Here we search for one setting. What biaxial strain in the (001) plane brings the Fermi velocity of TiPt3 (Cu3Au type) to 2.770 ×10⁵ m/s? We accept any result within 0.010 ×10⁵ m/s. The runs use GPAW with LDA. Keep in mind where the structures come from. They were relaxed earlier with r2SCAN. Our choice is limited to -2.4, -1.2, 0, +1.2 and +2.4 %. Any other setting is outside what we can compute.

The first run is at 0 %. It gives 2.584 ×10⁵ m/s. We are too low, and one point says nothing about the slope. Next we run at −2.4 %, and get 2.776 ×10⁵ m/s. This is close enough to the target of 2.770 ×10⁵ m/s. We stop here. For the exact target of 2.770 ×10⁵ m/s, interpolation between the runs gives about −2.33 %.